At which biaxial strain in the (100) plane does the strain normal to the plane of Cd4Te3Se (Cm) reach -1.0 %, within 0.2 %? Calculations with PBE in GPAW answer this. We are restricted to runs at -2.4, -1.2, +1.2 and +2.4 %.

At -1.2 %, the first calculation gives 0.9 %. The value so far is too high. Since a crystal that is stretched in a plane usually gets thinner across it, the next setting to try is +2.4 %, which gives -1.7 %. From a straight line through the two latest points, the target should be near +1.4 %. At +1.2 %, the nearest possible setting, we get -0.9 %. This is within the tolerance of the target, so the search ends here.